### Matching a target surface energy within a set of films with (11-20) faces

Goal: a surface energy of 1.50 J/m², within 0.04 J/m². Candidates: 11 films with (11-20) faces. Method: PET-OMAD-S in UPET 0.3.1, one candidate per run.

Earlier calculations give the mean nearest-neighbour distance of each candidate:

| candidate | crystal structure | film | mean nearest-neighbour distance (Å) |
|---|---|---|---|
| MgBe2As2(11-20) | P-3m1 | 7.5 Å | 2.322 |
| AlGa2AsP2(11-20) | P3m1 | 5.9 Å | 2.355 |
| CuBi(11-20) | NiAs type | 8.7 Å | 2.624 |
| MgO(11-20) | wurtzite | 8.3 Å | 1.939 |
| Ga2In3As3P2(11-20) | R3m | 6.2 Å | 2.477 |
| Si3C(11-20) | P3m1 | 10.1 Å | 1.996 |
| GaAuAsP(11-20) | R3m | 3.9 Å | 2.324 |
| SrMg2N2(11-20) | P-3m1 | 3.6 Å | 2.106 |
| GaInBiAs(11-20) | R3m | 11.0 Å | 2.566 |
| Ga4C3(11-20) | R-3m | 8.4 Å | 1.982 |
| Al4CuPt(11-20) | R-3m | 4.1 Å | 2.436 |

We use a trend from earlier results. In films with (11-20) faces, the surface energy is mostly lower when the mean nearest-neighbour distance is larger.

First candidate: SrMg2N2(11-20). Result: 1.27 J/m². This is too low. So the next crystal should have a smaller mean nearest-neighbour distance. We take MgO(11-20), with mean nearest-neighbour distance 1.939 Å. It gives 1.47 J/m². So this is the crystal we were looking for.